**Matching a desired band gap across crystals that contain germanium**

To find a crystal among 8 crystals that contain germanium with a band gap of 0.502 eV (within 0.090 eV), candidates were calculated one after another at the HLE16 level using VASP 6.6.1. All calculations were carried out on structures that had been relaxed beforehand using HSE06. The previously known mean atomic masses of the candidates are collected in the following table.

| candidate | structure | mean atomic mass (u) |
|---|---|---|
| Zn2GeSnO6 | R3 | 41.81 |
| Si2GeSn3N8 | Cm | 42.64 |
| Ge3Sn3N8 | Imm2 | 49.01 |
| BeGeN2 | I-42d | 27.41 |
| SiGe2Sn3N8 | Cm | 45.82 |
| SiGe | P3m1 | 50.36 |
| TiNiGe | half-Heusler | 59.73 |
| GePb3O4 | I4mm | 94.78 |

Among crystals that contain germanium, a higher mean atomic mass has mostly gone with a smaller band gap in earlier results, and the choice of candidates is guided by this. The search starts with SiGe2Sn3N8, which yields a band gap of 0.998 eV. The value lies above the target, and the next candidate, SiGe, has a higher mean atomic mass of 50.36 u. It yields 1.115 eV. This result for SiGe goes against the rule of thumb, moving away from the target, and so the mean atomic mass cannot be all that matters. As the result is too high, TiNiGe was taken next because of its higher mean atomic mass, 59.73 u, and it gives 0.454 eV. This matches the target of 0.502 eV within the tolerance, so this crystal is the one in question.